**Screening crystals of space group Fm-3m for a target volume per atom**

This entry searches 12 crystals of space group Fm-3m for a volume per atom of 56.375 Å³ within 2.000 Å³, calculating one candidate at a time by PBEsol in GPAW 26.7.0. For every candidate I already have the mean atomic mass, as the following table shows.

```
candidate   mean atomic mass (u)
Rb2GaAuBr6                    92
Li6MgCl8                      23
Ba2YNbO6                      55
KYSn2O6                       46
Cs2NaScI6                    110
CsBa3                        136
Cs2GaTlCl6                    75
Na3ScF6                       23
K2TlWF6                       58
NaSr2OsS6                     58
Li3Pb                         57
PbF3                          66
```

Among crystals of space group Fm-3m, a higher mean atomic mass has mostly gone with a larger volume per atom in earlier results. I let this guide which candidate to try.

A first calculation, for Ba2YNbO6, gives a volume per atom of 14.868 Å³. The value falls short of the target. Next comes CsBa3, with a higher mean atomic mass of 136 u, and it gives 65.330 Å³. A straight line through the last two results puts the target at a mean atomic mass of about 122 u. Of the candidates left, Cs2NaScI6 comes nearest with 110 u, and it gives 41.641 Å³. The search ends without a match. From the results so far and the rule that guided the search, the wanted crystal should have a mean atomic mass between 110 u and 136 u, but none of the untried candidates falls in that range. The closest result was that of CsBa3, at 65.330 Å³.